This search covers 10 crystals of space group C2. The aim is a band gap of 1.848 eV, with a tolerance of 0.100 eV, and the band gap is computed with PBE in VASP for one candidate at a time. Below is the mean atomic mass of each candidate, which is available before any of the new calculations.

```
candidate     mean atomic mass (u)
ZrHfSi2Ge2                   78.52
Ta3NbAs3P                   111.44
Au2SbAsO8                    59.88
Cu6TeSCl2                    61.18
NaCrP2S7                     32.85
Si3Ge3N8                     29.59
HfSiGe2O8                    39.99
In2Cu2TeSe2S                 84.29
Al2Ga4AsP2N3                 42.65
Si3GeSn2N8                   36.17
```

We let earlier results guide the search. For crystals of space group C2, those with a higher mean atomic mass have mostly shown a smaller band gap.

For the first candidate, In2Cu2TeSe2S, the result is 0.000 eV. That is too low, so the next candidate should have a lower mean atomic mass. We chose HfSiGe2O8, whose mean atomic mass is 39.99 u, and it gives 4.225 eV. The last two results define a straight line that reaches the target at a mean atomic mass of about 64.91 u. Among those left, Cu6TeSCl2 is closest (61.18 u), and its result is 0.679 eV. Drawing a straight line through the last two results, we expect the target at a mean atomic mass of roughly 54.19 u. Au2SbAsO8, with 59.88 u, is the nearest remaining candidate and gives 1.793 eV. This crystal is the one we were looking for, so the search stops here.